Finding the biaxial strain in the (001) plane that gives BaScInSi2 (Cmmm) the density of states near the Fermi level we want

We want to find the biaxial strain in the (001) plane at which BaScInSi2 (Cmmm) has a density of states near the Fermi level of 0.57 states/eV per atom, give or take 0.01 states/eV per atom. To get there, we run PBE in GPAW with local orbitals. We can only run it at -2.4, -1.2, 0, +1.2 and +2.4 %, so those are the settings to pick from.

We start at 0 % and get 0.50 states/eV per atom.
We're under the target. To see which way things go, we try -1.2 %, and that gives 0.53 states/eV per atom.
From a straight line through the last two runs, the target should be around -2.8 %. We run at -2.4 %, the nearest available setting, and get 0.57 states/eV per atom.
This result meets the target within the tolerance, and with three runs made, we're finished.